### Tuning the density of Si3SnO8 (Immm) by varying the biaxial strain in the (001) plane

Here it is shown how the biaxial strain in the (001) plane can be found at which the density of Si3SnO8 (Immm) equals 5.123 g/cm³ to within 0.010 g/cm³. Each run is a calculation with SevenNet-l3i5 in SevenNet. The choice of settings is limited, since a run can be set up only at -3, -2, -1 and 0 %.

At -2 %, the first run gives 5.213 g/cm³. So far the result is too high. It is known that stretching a crystal usually lowers its density. Accordingly, 0 % is tried next, and 5.037 g/cm³ is obtained.

If a straight line is drawn through the last two results, the target is reached at about -1.0 %. The run is made at the nearest available setting, -1 %, and gives 5.124 g/cm³. The target is therefore met within the tolerance, and the search ends here after three runs.